Calculations with PBEsol in the unnamed plane-wave code are used to determine the thickness of a film with (100) faces at which ZrTi4N5 (C2/m) attains a mean nearest-neighbour distance of 1.9953 Å, to within 0.0050 Å. The calculations, however, can be carried out only at the settings 4.4, 8.8, 13.1 and 17.5 Å, and the answer must therefore be sought among these values.

The first run, at 13.1 Å, gives 2.0236 Å. Being too high, this calls for a change of setting, but its direction cannot be told from one run. A second run at 4.4 Å gives 1.9318 Å.

With the target bracketed by the runs at 4.4 Å and 13.1 Å, the next setting is 8.8 Å, lying between them. It yields 1.9944 Å. This meets the target: at 8.8 Å the result is 1.9944 Å, after three runs in all.